### Screening films with (001) faces by work function

Among 11 films with (001) faces, we look for a work function of 4.818 eV, with a tolerance of 0.090 eV. The work function is calculated with rev-vdW-DF2 in CP2K 2026.2, one crystal after another. For each candidate the mean nearest-neighbour distance is already known from earlier calculations:

<table>
<tr><th>candidate</th><th>crystal structure</th><th>film</th><th>mean nearest-neighbour distance (Å)</th></tr>
<tr><td>Au3Sn8Sb4(001)</td><td>–</td><td>10 Å, Sb at the surface</td><td>2.85</td></tr>
<tr><td>WSi2(001)</td><td>I4/mmm</td><td>15.6 Å</td><td>2.59</td></tr>
<tr><td>AlMoSi(001)</td><td>–</td><td>8 Å, Al at the surface</td><td>2.60</td></tr>
<tr><td>HgPbS2(001)</td><td>–</td><td>12 Å, Hg at the surface</td><td>2.82</td></tr>
<tr><td>IrGe(001)</td><td>Pnma</td><td>12.5 Å</td><td>2.49</td></tr>
<tr><td>ZrN(001)</td><td>rock salt</td><td>4.6 Å</td><td>2.23</td></tr>
<tr><td>Cu4GeSb(001)</td><td>–</td><td>12 Å, Ge at the surface</td><td>2.58</td></tr>
<tr><td>Zr2HfN3(001)</td><td>I4/mmm</td><td>6.9 Å</td><td>2.23</td></tr>
<tr><td>ZrHfN2(001)</td><td>I4_1/amd</td><td>4.6 Å</td><td>2.20</td></tr>
<tr><td>WMo2(001)</td><td>Fmmm</td><td>6.7 Å</td><td>2.67</td></tr>
<tr><td>MoSiAs(001)</td><td>–</td><td>8 Å, As at the surface</td><td>2.64</td></tr>
</table>

Among films with (001) faces, a larger mean nearest-neighbour distance has in earlier results mostly gone with a larger work function, and we use this to pick the next candidate.

The first candidate is ZrHfN2(001), and its work function comes out as 3.057 eV.

That falls short. A crystal with a larger mean nearest-neighbour distance is next, namely AlMoSi(001) at 2.60 Å, giving 3.592 eV.

Since the value is too low, we move to HgPbS2(001), which has a larger mean nearest-neighbour distance (2.82 Å). The result is 5.650 eV.

A straight line through the last two results puts the target at a mean nearest-neighbour distance of about 2.73 Å. Of the crystals left, WMo2(001) comes nearest, at 2.67 Å, and gives 4.830 eV.

This crystal meets the target of 4.818 eV, so the search stops after four runs.